### Finding the pressure that gives W2Mo2SeS7 (P3m1) its target lattice parameter c

Goal: find the pressure at which the lattice parameter c of W2Mo2SeS7 (P3m1) reaches 24.40 Å, within 0.03 Å. We run rev-vdW-DF2 calculations in Quantum ESPRESSO 7.5. The only settings we can calculate are 0, 0.5, 1, 1.5 and 2 GPa.

The run at 0 GPa gives 24.93 Å. The current value is too high. Because pressure usually shortens the lattice parameters, the search continues with 1 GPa and gets 24.55 Å. We fit a straight line to the last two runs, which hits the target near 1.39 GPa. The run at 1.5 GPa, closest to that, gives 24.40 Å. Done after three runs: 1.5 GPa yields 24.40 Å, close enough to 24.40 Å.